This memo describes a search among 10 crystals that contain antimony for one with a minimum direct gap of 1.8 eV, within 0.1 eV. Candidates are calculated one by one with LDA in ABINIT 10.8.3. For each candidate, the formation energy is already known from previous calculations and is listed below.

```
candidate              formation energy (eV/atom)
Al4SbAs3 (I-42m)                           −0.379
Al2SbP (R3m)                               −0.300
Al3SbAs2 (I-4m2)                           −0.340
PbSb2O6 (P-31m)                            −1.647
Ga4SbAs3 (I-42m)                           −0.259
LiBeSb (P4/nmm)                            −0.245
Li2TaSbO6 (R3)                             −2.518
Al2SbAs (P-4m2)                            −0.282
ZrCoSb (half-Heusler)                      −0.869
Al2InSbP2 (I-4m2)                          −0.284
```

For crystals that contain antimony, earlier results indicate that the minimum direct gap is mostly smaller where the formation energy is higher. This trend is used to select the next candidate.

For Al4SbAs3, the first candidate, the calculated minimum direct gap is 1.0 eV.

The result lies below the target, so ZrCoSb is taken next because of its lower formation energy of −0.869 eV/atom. It gives 1.8 eV.

This crystal meets the target of 1.8 eV within the tolerance and is the one sought.